### Finding the biaxial strain in the (0001) plane at which HfTiS4 (P-3m1) reaches a target mean nearest-neighbour distance

The mean nearest-neighbour distance of HfTiS4 (P-3m1) depends on the biaxial strain in the (0001) plane. Using r2SCAN+D3(BJ) in VASP 6.6.1, we search for the setting that brings it to 2.494 Å, within 0.002 Å. Runs are available at -2, -1, 0, +1 and +2 % and at no other settings.

The run at 0 % serves as a starting point and gives 2.479 Å. The value obtained so far is too low. Since stretching a crystal usually moves its atoms apart, the next run uses +1 %, which gives 2.487 Å. The last two runs suggest, by a linear estimate, a setting of about +1.9 %. The closest one available is +2 %, and it yields 2.495 Å. This agrees with the target of 2.494 Å within the tolerance, which concludes the search after three runs.